### Search over pressure for a target minimum direct gap in RuO4 (C2/c)

This section determines the pressure that gives RuO4 (C2/c) a minimum direct gap of 2.409 eV, within 0.010 eV, from r2SCAN+D3(BJ) calculations in GPAW 26.7.0. The available settings are limited to 0, 2, 4, 6 and 8 GPa.

A first run at 0 GPa gives a value of 2.607 eV.
Since the first run starts from the edge of the range and gives too high a value, the search can only move one way. The run with 4 GPa follows and gives 2.438 eV.
A further step in the same direction, to 8 GPa, gives 2.312 eV.
Since the results at 4 GPa and 8 GPa bracket the target, we calculate at 6 GPa in between and obtain 2.371 eV.
None of the available settings gives a result within the tolerance. The results for the neighbours 4 GPa and 6 GPa enclose the target of 2.409 eV, and 4 GPa lies nearest with 2.438 eV. Interpolating linearly between them gives roughly 4.9 GPa for the target.

All runs from the procedure above appear in the following table in the order we carried them out.

| pressure (GPa) | minimum direct gap (eV) |
|---|---|
| 0 | 2.607 |
| 4 | 2.438 |
| 8 | 2.312 |
| 6 | 2.371 |